We seek the biaxial strain in the (0001) plane at which Ti4C3N (R-3m) attains a volume per atom of 9.937 Å³ to within 0.020 Å³, determining it through CHGNet 0.3.0 calculations in the chgnet package. Calculations are available only at -2.4, -1.2, 0, +1.2 and +2.4 %, so the answer has to be drawn from these settings.

Starting at 0 %, one obtains 10.039 Å³. The result so far was too high, and since stretching a crystal usually gives it more volume, the next run used −2.4 %, which gave 9.796 Å³. Drawing a straight line through the last two points suggests roughly −1.0 %, so the run is made at the nearest setting, −1.2 %, which yields 9.926 Å³. This value is within the tolerance of the target, so no further runs were needed, and the search was complete after three runs.